## Mean nearest-neighbour distance of GaCuSeO (R3m) as a function of pressure

This section determines, by PBEsol calculations in VASP, the pressure that brings the mean nearest-neighbour distance of GaCuSeO (R3m) to 2.1149 Å within 0.0020 Å. Calculations are available only at the following settings: 0, 1.5, 3 and 6 GPa.

A first calculation at 3 GPa returns 2.1052 Å.

The setting 1.5 GPa is chosen next, since the value so far is too low and pressure usually brings the atoms closer together. The calculation at 1.5 GPa gives 2.1149 Å. The tolerance is met, and no further runs are needed. The search took two runs.